The task was to determine at which biaxial strain in its plane NiO2 (single layer) has a minimum direct gap of 1.47 eV to within 0.01 eV. I answered it with PW91 runs in GPAW. Only the settings -1.5, 0, +1.5 and +3 % are open to me for calculations.

I started at 0 % and obtained 1.52 eV.

The value is above the target. To find the direction, I tried −1.5 %, which gave 1.57 eV.

A straight line through the last two runs reaches the target at about +1.5 %. The nearest available setting is +1.5 %, which gave 1.47 eV.

The result lies within the tolerance of the target, so no further runs are needed.